This search covers 12 crystals that contain zinc. The goal is a mean nearest-neighbour distance of 2.751 Å within 0.030 Å, and we calculate candidates one at a time using BLYP in VASP 6.6.1.

The table below lists the mean atomic mass of each candidate, which is already known.

```
candidate      structure  mean atomic mass (u)
Li2Zn2AsP          P-4m2                    42
Mg3Zn2CdO6            Pm                    34
LiZnAs      half-Heusler                    49
MgZnO2                Pm                    30
ZrZnN2              P3m1                    46
ZnFeCoSi           F-43m                    52
Y3ZnTlP4           P-43m                    73
ZnS          zinc blende                    49
LiZnP       half-Heusler                    34
Ti3Zn2W           P4/mmm                    76
Mg3ZnCd2O6            Pm                    38
ZnSnN2              P3m1                    53
```

To pick the next candidate, it helps that in earlier results for crystals that contain zinc, those with a higher mean atomic mass mostly had a larger mean nearest-neighbour distance.

1. First up is LiZnAs, with a mean nearest-neighbour distance of 2.636 Å.
2. Below the target. ZnSnN2 has a higher mean atomic mass, 53 u, and gives 2.098 Å.
3. This time the rule of thumb did not hold: ZnSnN2 took us further from the target. So the mean atomic mass is not all that matters here. The search goes on. To bring the result up, we pick a crystal with a higher mean atomic mass, namely Ti3Zn2W at 76 u. The calculation gives 2.760 Å.

That meets the target: Ti3Zn2W gives 2.760 Å, close enough to 2.751 Å. This took three runs.